## Setting the mean nearest-neighbour distance of GaInN2 (Cm) by varying the strain along [100] under uniaxial stress

Which strain along [100] under uniaxial stress gives GaInN2 (Cm) a mean nearest-neighbour distance of 2.0258 Å, within 0.0005 Å? We address this with PBE calculations in CP2K. Calculations are available only at -1.6, -0.8, 0, +0.8 and +1.6 %.

The first run, at 0 %, gives 2.0310 Å. The result to date is too high. The next step follows from the fact that stretching a crystal usually moves its atoms apart. Setting -1.6 % gives 2.0255 Å. It matches 2.0258 Å within the tolerance. The search ends after two runs.